Lattice parameter a of HfPt6Si6 (P6/mmm) as a function of pressure

Aim: to find the pressure at which the lattice parameter a of HfPt6Si6 (P6/mmm) reaches 5.40 Å, within 0.01 Å. Method: PBEsol calculations in VASP 6.6.1. No setting other than 0, 2.5, 5 and 10 GPa can be used in the runs.

Run 1, at 2.5 GPa, gives 5.43 Å. At this stage the result is too high, and pressure usually shortens the lattice parameters. Setting 10 GPa is therefore run next. It gives 5.36 Å. On a linear estimate the target lies at about 5.7 GPa. Of the settings available, 5 GPa is nearest. It gives 5.40 Å. The value is within the tolerance, which ends the search after three runs.